**Determination of the biaxial strain in the (010) plane that yields a prescribed electronic permittivity in SnSiO4 (Cmmm)**

At which biaxial strain in the (010) plane does the electronic permittivity of SnSiO4 (Cmmm) come to 4.11, within 0.01? This is determined below with PBEsol in VASP 6.6.1. The settings considered here are restricted to 0, +0.5, +1 and +1.5 %.

At +1.5 %, a value of 4.23 is obtained. Since the result at the outermost setting already exceeded the target, only settings on one side were left. The calculation was then repeated with +0.5 %, which gave 4.13. The change was in the correct direction but insufficient. A run further on, at 0 %, yields 4.08. The target of 4.11 lies between the results for the neighbouring settings 0 % and +0.5 %, but neither result falls within the tolerance. The closest is +0.5 %, with 4.13. Linear interpolation between the two results places the target at about +0.30 %.